We look for the strain along [110] under uniaxial stress at which BaTiO3 (P4mm) has a volume per atom of 12.685 Å³ (to within 0.009 Å³), using PBEsol in Quantum ESPRESSO. Runs can be performed at -2.4, -1.2, 0, +1.2 and +2.4 %, but not at any intermediate setting.

A first run at 0 % gives 12.750 Å³. The value we have is too high, and stretching a crystal usually gives it more volume. This places the next run at −1.2 %, which returns 12.708 Å³. Drawing a straight line through the latest two points puts the target near −1.9 %. At −2.4 %, the closest setting, the result is 12.680 Å³. The result falls within the tolerance, and no further runs are needed.

The runs are gathered in the table that follows, in the order they were performed.

| strain (%) | volume per atom (Å³) |
|---|---|
| 0 | 12.750 |
| −1.2 | 12.708 |
| −2.4 | 12.680 |